Search among crystals that contain scandium for a given bulk modulus

Which of 11 crystals that contain scandium has a bulk modulus of 184.2 GPa, within 5.0 GPa? Candidates are calculated one at a time with PET-MAD-S 1.6 in UPET. The mean nearest-neighbour distance of every candidate is known from earlier calculations and is listed below.

| candidate | structure | mean nearest-neighbour distance (Å) |
|---|---|---|
| ScBP2 | C2/m | 2.08 |
| Sc4GaInN6 | C2/m | 2.20 |
| ScAlP2 | P-4m2 | 2.44 |
| ScInN2 | P2/m | 2.26 |
| LaScInN3 | I4mm | 2.22 |
| Sc2Al3InN6 | C2/m | 2.15 |
| Sc4InN5 | C2/m | 2.23 |
| YSc4N5 | Immm | 2.24 |
| KSc2AgS4 | P2/m | 2.67 |
| Sc5InN6 | P2/m | 2.24 |
| Sc3AlN4 | I4/mmm | 2.13 |

Earlier results for crystals that contain scandium indicate that those with a larger mean nearest-neighbour distance mostly have a lower bulk modulus, and the search uses this. The first candidate is Sc2Al3InN6, with a bulk modulus of 219.1 GPa. Next, with a larger mean nearest-neighbour distance: YSc4N5 (2.24 Å), giving 181.2 GPa. This crystal is the one sought, and the search ends.